We want the share of Se replaced by S that brings the density of GeSe (Pnma) to 5.35 g/cm³, give or take 0.06 g/cm³. Calculations with rev-vdW-DF2, run in VASP, are used to find it. For reference, the available settings are 0, 25, 50, 75 and 100 %, and no others.

A first calculation at 50 % comes out at 4.79 g/cm³.

The result falls short of the target, but one run alone says nothing about the direction, so 0 % is tried next and gives 5.37 g/cm³. That is near enough to 5.35 g/cm³. Search finished after two runs.